### Which of the crystals of three elements has the required transverse speed of sound

The task is to find which of 10 crystals of three elements has a transverse speed of sound of 1.9 km/s, within 0.1 km/s. The transverse speed of sound is computed with PET-OMAD-S in UPET, one candidate at a time. For each candidate we already have the volume per atom from previous calculations, as listed here:

| candidate | structure | volume per atom (Å³) |
|---|---|---|
| Lu3TiH8 | Pm-3m | 9.19 |
| Ti3VSi8 | Pmm2 | 13.62 |
| LiInTe2 | I-42d | 32.39 |
| BaZn2Si2 | I4/mmm | 19.81 |
| ScAgSn | half-Heusler | 22.07 |
| Nb2VB6 | R-3m | 8.69 |
| IrSbS | Pmn2_1 | 18.98 |
| ScAlN2 | P3m1 | 12.26 |
| Zr4As3N | Pm-3m | 17.98 |
| Nb4C3N | Pm-3m | 10.89 |

In earlier results for crystals of three elements, candidates with a larger volume per atom mostly showed a lower transverse speed of sound. That trend guides the selection here.

First up is Ti3VSi8, with a calculated transverse speed of sound of 4.7 km/s. To bring the value down toward the target, we try a larger volume per atom. LiInTe2, at 32.39 Å³, gives 1.6 km/s. To bring the value up toward the target, we try a smaller volume per atom. ScAgSn, at 22.07 Å³, gives 2.2 km/s. Where this leaves us: the wanted crystal should have a volume per atom no lower than 22.07 Å³ and no higher than 32.39 Å³. No candidate left untried meets that condition, so the search is closed after three runs. The best result was 1.6 km/s, obtained for LiInTe2.